## Finding the strain along [0001] under uniaxial stress at which Y3Sc3InN7 (R3m) reaches a target volume per atom

Problem: for Y3Sc3InN7 (R3m), which strain along [0001] under uniaxial stress brings the volume per atom to 12.977 Å³ within 0.020 Å³? Each trial is a PET-OMat-S calculation in UPET. Runs are possible only at -1.5, 0, +1.5 and +3 %.

At 0 %, the first run gives 13.093 Å³.

With the value too high and given that stretching a crystal usually gives it more volume, the search moves to −1.5 %. Result: 12.972 Å³. This is within the tolerance, and the search stops here, after two runs.